### A wanted electron affinity among films that contain aluminium

One candidate at a time, PBE calculations in VASP give the electron affinity of 11 films that contain aluminium until one reaches 3.92 eV, within 0.05 eV. Known from earlier calculations, the mean nearest-neighbour distance values of the candidates are as follows.

| candidate | crystal structure | film | mean nearest-neighbour distance (Å) |
|---|---|---|---|
| AlGa2Sb3(11-20) | P3m1 | 6.6 Å | 2.688 |
| Al5GaSb6(010) | Cm | 6.6 Å | 2.692 |
| GaAlP2(11-20) | R3m | 5.8 Å | 2.357 |
| Al2Ga2AsP3(010) | Cm | 7.8 Å | 2.357 |
| Al3Ga2Sb4As(100) | Imm2 | 6.5 Å | 2.630 |
| AlGaAsN(11-20) | R3m | 7.1 Å | 2.039 |
| AlCuTe2(110) | I-42d | 6.5 Å | 2.586 |
| Al2CO(11-20) | P-6m2 | 8.7 Å | 1.945 |
| Al4Sb2AsP(11-20) | R3m | 6.3 Å | 2.509 |
| Al2Ga3Sb3As2(11-20) | R3m | 8.5 Å | 2.570 |
| Al4GaP5(100) | I-4m2 | 3.9 Å | 2.301 |

The choice rests on earlier results for films that contain aluminium. There, the electron affinity is mostly larger where the mean nearest-neighbour distance is larger.

Starting with AlGa2Sb3(11-20) gives 4.59 eV.

Too high. A crystal with a smaller mean nearest-neighbour distance comes next: Al2Ga2AsP3(010), at 2.357 Å. It gives 3.89 eV.

The search ends here, after two runs. This crystal is the one sought.